**The volume per atom across crystals of the WC type and the search for a desired value**

Calculations with UPET, using PET-MAD-S 1.6, are performed candidate by candidate in order to find which of 10 crystals of the WC type has a volume per atom of 9.068 Å³, within 0.400 Å³.

The following table lists the known mean atomic mass of all candidates.

| candidate | mean atomic mass (u) |
|---|---|
| GaN | 41.9 |
| TiV | 49.4 |
| VC | 31.5 |
| TiRh | 75.4 |
| PtRu | 148.1 |
| TiTa | 114.4 |
| ZnAl | 46.2 |
| SiC | 20.0 |
| ZnPb | 136.3 |
| TiNb | 70.4 |

The choice is guided by earlier results for crystals of the WC type, in which the volume per atom is mostly larger where the mean atomic mass is higher.

For SiC, the first crystal calculated, the volume per atom is 8.653 Å³. Being too low, the result points towards a higher mean atomic mass. The choice falls on VC (31.5 u), which gives 9.049 Å³. The result agrees with the target of 9.068 Å³ to within the tolerance, so this crystal is the one required.